Finding the right biaxial strain in the (110) plane for the band gap of Cs2SnCl6 (Fm-3m)

To find the biaxial strain in the (110) plane at which Cs2SnCl6 (Fm-3m) has a band gap of 3.03 eV (within 0.01 eV), I did a series of r2SCAN runs with the unnamed plane-wave code. I should mention that the crystal structures were relaxed beforehand with PBE, not with the method used here. Bear in mind that the only settings available for runs are -3, -2, -1 and 0 %.

At 0 %, the starting point, the result was 3.12 eV. The first run used a setting at one end of the range, and its result was too high. That leaves only the settings on one side, so I tried -1 % next, which gave 3.09 eV.

A linear estimate from the last two points puts the target at roughly -3.0 %, so the next run was at -3 %, the closest available setting, giving 3.04 eV. That falls within the tolerance, so no further runs were needed.